Using UPET with PET-MAD-S 1.6, Young's modulus is calculated candidate by candidate to find which of 17 crystals that contain hafnium reaches 174.9 GPa within 10.0 GPa. The table below lists the mean nearest-neighbour distance of each candidate, known from earlier calculations.

```
candidate      structure  mean nearest-neighbour distance (Å)
Hf4CdPt             C2/m                                2.918
Hf3Ti3CN5           P2/m                                2.176
HfPtSi      half-Heusler                                2.626
Hf5SiN8             R-3m                                2.038
Zr2HfNbN4          P-6m2                                2.250
HfTiCN            P4/mmm                                2.216
HfTi2N3             Immm                                2.138
HfAl2             P6/mmm                                2.713
ZrHfTa2Si2          Fmm2                                2.661
Hf2CuAuSi4         P-4m2                                2.609
HfTaV4              R-3m                                2.662
ZrHfTi2N2             Pm                                2.148
HfNbP2             P-3m1                                2.536
Zr2Hf2CN2          I-4m2                                2.254
Hf4WC5              Immm                                2.262
Zr3Hf3CN5           P31m                                2.276
HfNb3N4             Pmm2                                2.214
```

Earlier results for crystals that contain hafnium indicate that those with a larger mean nearest-neighbour distance mostly have a lower Young's modulus, which is used to guide the search.

The calculation for Hf2CuAuSi4 comes first and returns 189.8 GPa.

Next is ZrHfTa2Si2, whose mean nearest-neighbour distance of 2.661 Å is larger. Its result is 229.1 GPa.

The result for ZrHfTa2Si2 moved away from the target, against the rule of thumb, so mean nearest-neighbour distance is not the only factor. The search continues. Since the value is too high, HfAl2 is tried next, having a larger mean nearest-neighbour distance of 2.713 Å. It yields 176.7 GPa.

With this, the crystal sought is found after three runs.